Target: a maximum zone-centre phonon frequency without LO shift of 588 cm⁻¹, within 20 cm⁻¹, among 15 crystals that contain phosphorus. Candidates were calculated one by one with PET-OMAD-S in UPET 0.3.1. The candidates with their known mean atomic mass:

| candidate | structure | mean atomic mass (u) |
|---|---|---|
| Ga4B3P7 | Cm | 37.7 |
| AlGa4P4N | R3m | 44.4 |
| PdB3P3 | Amm2 | 33.1 |
| Al8AsP7 | R3m | 31.7 |
| Ta2Nb3P5 | Amm2 | 79.5 |
| TaReWP3 | Cm | 107.3 |
| Ga2In2Sb3P | P3m1 | 95.7 |
| InPd2P | Pmn2_1 | 89.7 |
| Ga5AsP4 | I-4m2 | 54.7 |
| CuPN2 | I-42d | 30.6 |
| BaMg2AsP | P4mm | 58.4 |
| AlGa4P5 | I-4m2 | 46.1 |
| GaAlP2 | I-42d | 39.7 |
| Al2Ga5As4P3 | R3m | 56.8 |
| TaPO4 | Cmmm | 46.0 |

Among earlier results for crystals that contain phosphorus, those with a higher mean atomic mass mostly have a lower maximum zone-centre phonon frequency without LO shift, which guides the choice here.

Starting with Ga2In2Sb3P, we obtain 323 cm⁻¹.

Too low. A lower mean atomic mass should help, so BaMg2AsP (58.4 u) comes next, giving 369 cm⁻¹.

Since the value falls short, we chose Ga4B3P7, with a lower mean atomic mass of 37.7 u, and obtained 695 cm⁻¹.

Linearly, the target should lie at a mean atomic mass of about 44.5 u. The nearest remaining crystal is AlGa4P4N (44.4 u), which gives 577 cm⁻¹.

So this is the one, and the search is complete after four runs.